We search 14 crystals of space group P-6m2 for a maximum zone-centre phonon frequency without LO shift of 334.25 cm⁻¹ within 20.00 cm⁻¹, calculating each candidate separately with SevenNet-0 in SevenNet 0.13.0.

The table below shows the volume per atom of each candidate, as found in earlier calculations.

```
candidate    volume per atom (Å³)
In3Ni8Bi                   14.460
GaAg2BC2                   11.931
MnZnAl9W                   15.822
Gd2GaAu2P                  21.459
Ni2PBr                     15.355
Ta2CO                      11.280
LiIn3Ni6Sb3                16.613
Na6BiAs                    28.889
TaNbCo4                    12.759
TaCdSe2                    23.860
Gd2GaAu2Sb                 23.353
Cs2TiPCl                   37.635
Gd2GaAu2As                 22.082
TiNb3N4                    10.848
```

This trend holds for crystals of space group P-6m2 in earlier results: as the volume per atom gets larger, the maximum zone-centre phonon frequency without LO shift mostly gets lower. It guides which candidate comes next.

First, we calculate Gd2GaAu2P and obtain 236.74 cm⁻¹. Too low, so we choose MnZnAl9W, whose volume per atom is smaller at 15.822 Å³. Its result is 358.35 cm⁻¹. From a straight line through the last two points, the target lies at a volume per atom near 16.939 Å³. The nearest remaining crystal, LiIn3Ni6Sb3 at 16.613 Å³, returns 334.11 cm⁻¹. This is the crystal the search looks for, so the search stops.